For WS3 (ReO3 type), the mean nearest-neighbour distance depends on the biaxial strain in the (001) plane. We look for the setting that gives 2.368 Å, within 0.002 Å, using r2SCAN in VASP. Runs can only be made at 0, +1.5, +3 and +4.5 %.

We start at 0 %. The result is 2.333 Å. Here the result is too low. Since stretching a crystal usually moves its atoms apart, we can tell where to look rather than guess. The next run uses +3 %, and it yields 2.355 Å. From the last two points, a straight line predicts the target at roughly +4.8 %. At +4.5 %, the nearest available setting, we get 2.367 Å. At +4.5 % we obtain 2.367 Å, and the target is met. In total the search took three runs.